We want to find the biaxial strain in the (001) plane at which Al8Se5S3 (Pm) has a density of 3.073 g/cm³, give or take 0.007 g/cm³. To get there we run PBE+D3(BJ) calculations in VASP 6.6.1. Keep in mind that runs are possible only at 0, +0.8, +1.6 and +2.4 %, and at no other setting.

Starting at 0 %, we get 3.130 g/cm³. The result is too high. It helps to recall that stretching a crystal usually lowers its density. Following that, we try +0.8 %, which gives 3.093 g/cm³. If we draw a straight line through the last two points, it hits the target near +1.23 %. So we run at +1.6 %, the closest available setting, and get 3.058 g/cm³. No setting hits the target here. The neighbours +0.8 % and +1.6 % bracket 3.073 g/cm³, yet both miss by more than the tolerance. The nearest result comes from +1.6 %, at 3.058 g/cm³, and a straight line between the two puts the crossing near +1.26 %.